Calculations with bond-order in LAMMPS 22 Jul 2025 determine at which biaxial strain in the (001) plane the in-plane stress of CdSe (zinc blende) reaches 0.63 GPa within 0.07 GPa. The accessible settings are limited to -1, -0.5, +0.5 and +1 %.

A first run at -0.5 % gives -0.35 GPa. Because more stretching needs more tensile stress, a value that is too low calls for +0.5 %. This gives 0.30 GPa. A straight line through the last two runs reaches the target at about +1.01 %. The nearest available setting, +1 %, gives 0.61 GPa. The target of 0.63 GPa is thus met within tolerance, after three runs.